## Exercise: finding a target maximum zone-centre phonon frequency without LO shift among crystals that contain indium

Which of 13 crystals that contain indium has a maximum zone-centre phonon frequency without LO shift of 151 cm⁻¹, to within 20 cm⁻¹? The maximum zone-centre phonon frequency without LO shift is calculated for one candidate at a time, with LDA in SIESTA.

For each candidate the mean nearest-neighbour distance is known from earlier work, and the values are shown below.

| candidate | mean nearest-neighbour distance (Å) |
|---|---|
| AlInAsP (Pmm2) | 2.44 |
| In2AgAuS4 (I-4) | 2.47 |
| In2SeS2 (P-3m1) | 2.50 |
| LiIn3P2Te2 (P-4m2) | 2.59 |
| AlIn6Sb7 (R3) | 2.75 |
| BaInP (P6_3/mmc) | 2.93 |
| InAuSn2 (P4/mmm) | 3.14 |
| InP2BrO4 (P4/mmm) | 2.13 |
| InTe (P-6m2) | 2.79 |
| GaInAs2 (P-4m2) | 2.51 |
| InC (wurtzite) | 2.17 |
| Y2GaInN4 (P2/m) | 2.28 |
| ScIn3C3 (P-6m2) | 2.14 |

Earlier results for crystals that contain indium show that those with a larger mean nearest-neighbour distance mostly have a lower maximum zone-centre phonon frequency without LO shift, and we use this to guide the choice.

The first candidate is InP2BrO4, whose maximum zone-centre phonon frequency without LO shift comes out at 594 cm⁻¹. This is too high, so the next candidate should have a larger mean nearest-neighbour distance: BaInP, with 2.93 Å. It gives 234 cm⁻¹. A straight line through the last two results puts the target at a mean nearest-neighbour distance of about 3.11 Å. Of the remaining candidates, InAuSn2 comes nearest (3.14 Å), and it gives 137 cm⁻¹. That is within the tolerance, so the search ends here after three runs.